The density of Si3GeO8 (Immm) depends on the share of Si replaced by Sn. We look for the share of Si replaced by Sn at which it equals 6.48 g/cm³, within 0.09 g/cm³. All runs use MACE-MPA-0 in MACE 0.3.16. Only the settings 0, 33.3, 66.7 and 100 % are available for the calculations.

We begin at 0 %. The result is 4.64 g/cm³. A first result below the target at the outermost setting leaves only one direction open. The search therefore turns to 33.3 % and finds 5.43 g/cm³.

From the last two points, a straight line predicts the target at roughly 78 %. We choose 66.7 %, which is closest. The result is 6.01 g/cm³. A straight line through the last two runs reaches the target at about 94 %. The nearest available setting is 100 %. It gives 6.51 g/cm³. That completes the search. The answer is 100 %, with a value of 6.51 g/cm³, after four runs.